# Finding the biaxial strain in the (0001) plane that gives Ga7InTe3Se5 (P3m1) a chosen strain normal to the plane

We want to know at which biaxial strain in the (0001) plane the strain normal to the plane of Ga7InTe3Se5 (P3m1) comes to −1.841 %, allowing a deviation of 0.200 %. Calculations with r2SCAN+D3(BJ) in VASP 6.6.1 give the answer. Calculations are available at -3, -1.5, +1.5 and +3 % and at no other settings.

A first calculation at +1.5 % yields −0.974 %. At this point the value is too high. It is known that a crystal that is stretched in a plane usually gets thinner across it, so the search moves to +3 %. The result there is −1.968 %.

With this result close enough to −1.841 %, the search ends after two runs. For exactly −1.841 %, interpolation between the runs gives a setting of about +2.81 %.